Target: a band gap of 0.581 eV for NbN (I4_1md), to within 0.010 eV, by varying the share of Nb replaced by Ta. Calculations were done with PBE in the unnamed code. We can carry out calculations at 0, 25, 50, 75 and 100 %, and at no other settings.

Starting at 25 %, we obtain 0.432 eV. The value lies below the target, so a second point at 0 % was calculated to fix the direction. It gives 0.322 eV. The last two points, joined by a straight line, meet the target at about 59 %. We used 50 %, the nearest setting, which gives 0.485 eV. Linearly, the target should lie near 79 %. The closest setting available is 75 %, and it gives 0.493 eV. That step went the right way but not far enough, so we moved on to 100 %, which gives 0.582 eV. This is close enough to 0.581 eV, and the search ends after five runs. An interpolation puts exactly 0.581 eV at about 99.7 %.